For TiSn3TeS7 (R3m), the biaxial strain in the (0001) plane required to bring the in-plane stress to -0.7 GPa, within 0.1 GPa, was established by a series of PET-MAD-S 1.6 calculations with UPET. Only the settings -1.5, -0.75, +0.75 and +1.5 % could be sampled in the calculations.

The search was started at +1.5 %, where 1.2 GPa was found. The value obtained so far was too high. Since more stretching needs more tensile stress, the search moved to +0.75 %, which gave 0.6 GPa. A straight line through the last two runs reaches the target at about -0.87 %. The nearest available setting, -0.75 %, gave -0.7 GPa. The target of -0.7 GPa is thus met within the tolerance, and the search was concluded after three runs.

The runs described above are summarized below in chronological order.

| strain (%) | in-plane stress (GPa) |
|---|---|
| 1.5 | 1.2 |
| 0.75 | 0.6 |
| -0.75 | -0.7 |